Among 8 crystals of space group C222 that contain sulfur, one with a formation energy of −0.5947 eV/atom, within 0.0400 eV/atom, was sought. Each candidate was calculated in turn with r2SCAN in VASP 6.6.1. Values of the volume per atom were available from earlier calculations for all candidates. They are collected in the table below.

| candidate | volume per atom (Å³) |
|---|---|
| Mg6Te4SeS | 30.3 |
| Zr2HfTiS8 | 23.0 |
| Cd6Te4SeS | 32.4 |
| ZrHfTi2S8 | 22.1 |
| ZrTi3S8 | 21.1 |
| Zr3HfS8 | 23.9 |
| ZrHfSn2S8 | 25.6 |
| Zn6Te4SeS | 25.9 |

Earlier results for crystals of space group C222 that contain sulfur showed that those with a larger volume per atom mostly had a higher formation energy. This guided the choice of candidates.

1. The first calculation, for ZrHfSn2S8, gave a formation energy of −0.9774 eV/atom.
2. The value fell short of the target, so the search moved to a larger volume per atom, taking Mg6Te4SeS (30.3 Å³). It gave −1.1964 eV/atom.
3. Mg6Te4SeS did not follow the rule of thumb, and its result lay further from the target. The volume per atom was thus not all that counted, and the search went on. Being too low, this pointed to a crystal with a larger volume per atom. The choice was Cd6Te4SeS, with 32.4 Å³, and it gave −0.6136 eV/atom.

This crystal satisfied the target within the tolerance, and no further candidates were checked.